## Density of Fe5Ni (Cmmm) as a function of biaxial strain in the (001) plane

I ran PBE in GPAW to find the biaxial strain in the (001) plane at which Fe5Ni (Cmmm) reaches a density of 7.798 g/cm³. The tolerance was 0.010 g/cm³. The settings available to me are -1.5, -0.75, 0, +0.75 and +1.5 %, and nothing in between.

At 0 %, the first result is 7.934 g/cm³.

The current value is too high. The relevant fact here is that stretching a crystal usually lowers its density. Following it, the next setting is +0.75 %. That run gives 7.863 g/cm³.

A straight line through the last two runs reaches the target at about +1.44 %. The nearest available setting is +1.5 %, which gives 7.794 g/cm³.

This one is within the tolerance. The search is finished.

For reference, this is the full list of runs in order.

| strain (%) | density (g/cm³) |
|---|---|
| 0 | 7.934 |
| 0.75 | 7.863 |
| 1.5 | 7.794 |